You wanted to know what share of Rb replaced by W brings the volume per atom of Rb (bcc) to 18.11 Å³, give or take 0.90 Å³. I ran PBEsol calculations in VASP 6.6.1 to find out. The set-up only allows runs at 0, 25, 50, 75 and 100 %, so I can't check any intermediate values.

A first calculation at 0 % came out at 86.02 Å³. The first run used a setting at one end of the range, and its result was too high. That leaves only the settings on one side, so I tried 50 % next, which gave 23.88 Å³.

Since the value moved towards the target without reaching it, I carried on in the same direction to 75 %, which gave 17.90 Å³. So 75 % does the job, giving 17.90 Å³ against the target of 18.11 Å³, and it took three runs. Interpolating between the runs, exactly 18.11 Å³ would be reached at about 74.1 %.